The task is to pick out, from 12 crystals of space group R3m, one that has a mean nearest-neighbour distance of 2.6639 Å within 0.0300 Å. We calculate the mean nearest-neighbour distance for a single candidate at a time with r2SCAN, run in the unnamed code.

For each candidate the mean atomic mass is known in advance, as the following table shows.

| candidate | mean atomic mass (u) |
|---|---|
| Si5Ge4C | 44.3 |
| NbTeS | 84.2 |
| CuSeCN | 42.1 |
| NiCuAgSn | 87.2 |
| Al2PN | 24.7 |
| Mg4SiSn3N8 | 37.1 |
| ZrHf2NbO8 | 55.8 |
| Al4In3As4P3 | 60.4 |
| Si7C | 26.1 |
| ZrNbC | 65.4 |
| Al3GaSb4 | 79.7 |
| InCuTe2 | 108.4 |

For crystals of space group R3m, earlier results suggest that a higher mean atomic mass usually goes together with a larger mean nearest-neighbour distance. This gives us a useful hint about which candidate to try next.

1. We begin with Mg4SiSn3N8, whose mean nearest-neighbour distance comes out as 1.9359 Å.
2. Since the result is too low, the next candidate should have a higher mean atomic mass. NiCuAgSn, at 87.2 u, gives 2.5763 Å.
3. To bring the value up toward the target, we pick a crystal with a higher mean atomic mass, namely InCuTe2 with 108.4 u. It yields 2.6444 Å.

That is close enough to 2.6639 Å, which makes this crystal the one we wanted. We needed three runs to find it.